Which pressure gives In2Ge2O7 (Fd-3m) a volume per atom of 10.378 Å³, within 0.010 Å³, is determined here by calculations with PBEsol in VASP. Runs could be performed at 0, 1.5, 3 and 4.5 GPa and at no other settings.

A first calculation at 0 GPa gives 10.584 Å³. Here the value was too high, and pressure lowers the volume per atom. The next setting chosen on that basis was 1.5 GPa, giving 10.511 Å³. The last two runs, joined by a straight line, point to about 4.2 GPa. The closest available setting, 4.5 GPa, gives 10.373 Å³. That result is within the tolerance, and no further runs were needed.